### Al2NiCu (P4/mmm): determination of the biaxial strain in the (001) plane required for a specified density

This memo sets out a search for the biaxial strain in the (001) plane giving Al2NiCu (P4/mmm) a density of 5.875 g/cm³ within 0.010 g/cm³, using PBEsol calculations in GPAW 26.7.0. Calculations can only be run at the following settings: 0, +1.5, +3 and +4.5 %.

The first run, at +4.5 %, gives 5.738 g/cm³. With the current result too low, the search moves to +1.5 %, because stretching a crystal usually lowers its density. The new value is 5.878 g/cm³. The result is within tolerance of the target of 5.875 g/cm³, and the search closes here.